Which of 9 crystals that contain tellurium has an effective electron mass of 0.267 mₑ, within 0.020 mₑ? Candidates are calculated one at a time with rev-vdW-DF2 in Quantum ESPRESSO 7.5.

From earlier calculations, the candidates have the following values of minimum direct gap:

\begin{tabular}{lrr}
\hline
candidate & structure & minimum direct gap (eV) \\
\hline
Ge8Te2Se5S & Pm & 0.7 \\
WMo3Te2Se6 & P3m1 & 1.0 \\
GeBiSbTe4 & P2/m & 0.4 \\
W2Te3Se & C2/m & 0.9 \\
Ge4SnTe4S & R3m & 0.6 \\
Sn8TeS7 & Cm & 1.0 \\
W3MoTe8 & P-6m2 & 0.9 \\
CdMoTeO6 & P-42\_1m & 3.2 \\
Ga4TeSe2S & Cm & 0.8 \\
\hline
\end{tabular}

For crystals that contain tellurium, the effective electron mass is mostly larger where the minimum direct gap is larger, according to earlier results. The next candidate is chosen on this basis.

WMo3Te2Se6 comes first and gives 0.571 mₑ. The result lies above the target, so the search moves to a smaller minimum direct gap. GeBiSbTe4, at 0.4 eV, gives 0.120 mₑ. Linear estimate: minimum direct gap of about 0.6 eV. Nearest remaining candidate: Ge4SnTe4S (0.6 eV), giving 0.261 mₑ. This is the crystal being looked for. The search ends after three runs.